**Tuning the minimum direct gap of ZnHgTeSe (P3m1) through the thickness of a film with (11-20) faces**

It is to be determined at which thickness of a film with (11-20) faces a minimum direct gap of 1.67 eV ± 0.03 eV is obtained for ZnHgTeSe (P3m1). r2SCAN calculations are run in VASP for this. Runs can be performed at the following settings only: 6.5, 8.6, 10.8 and 12.9 Å.

At 8.6 Å, a value of 1.41 eV is found in the first run. This lies below the target. To see which way to go, a second run is made at 6.5 Å, which gives 1.66 eV. With this, the target of 1.67 eV is met within the tolerance, and the search is ended.